Question: which biaxial strain in the (10-10) plane gives Li3N (P6/mmm) a volume per atom of 11.452 Å³, within 0.050 Å³? It is answered by runs with PET-MAD-S 1.6 in UPET. Results can be obtained for -3, -1.5, 0, +1.5 and +3 %, and for no other settings.

A first calculation at 0 % yields 10.896 Å³. Next step: +1.5 %, chosen because the value is too low and stretching a crystal usually gives it more volume. This run gives 11.178 Å³. Next comes +3 %, the available setting nearest to +3.0 %, where a straight line through the last two runs reaches the target. It gives 11.474 Å³. This is within the tolerance, so the search ends here.